## BiSbSe3 (single layer): finding the biaxial strain in its plane that gives the wanted minimum direct gap

Here we look for a biaxial strain in its plane that brings the minimum direct gap of BiSbSe3 (single layer) to 1.241 eV. The tolerance is 0.007 eV. The runs use r2SCAN in VASP 6.6.1. Pick from -2, -1, 0, +1 and +2 %. Those are the only settings we can run.

Our first setting is 0 %. It gives 1.278 eV. This is above the target. One point alone shows no direction, so we add a run at +2 %. It gives 1.209 eV.

Using a straight line through the last two runs, we expect the target near +1.1 %. The closest setting is +1 %, and it gives 1.245 eV. Good, that is within the tolerance. No more runs are needed.